### Finding the share of Hf replaced by Zr at which Hf3Ti3Al2Ni (Amm2) reaches a given lattice parameter b

At what share of Hf replaced by Zr does the lattice parameter b of Hf3Ti3Al2Ni (Amm2) reach 13.420 Å, to within 0.008 Å? We answer this with calculations using SevenNet-0 in SevenNet. The setting cannot be varied freely here, because results can be obtained at 0, 33.3, 66.7 and 100 % and at no other values.

Starting at 0 %, we find 13.272 Å. With the first setting taken from one end of the range, the value it gives is too low, and so the search can only continue in one direction. Moving on to 33.3 %, we obtain 13.320 Å. We are closer but not yet there, so we continue in the same direction to 66.7 %, where we find 13.367 Å. The last step went the right way but not far enough, so we continue further to 100 %. This gives 13.424 Å. This is within the tolerance of the target, so the search ends here.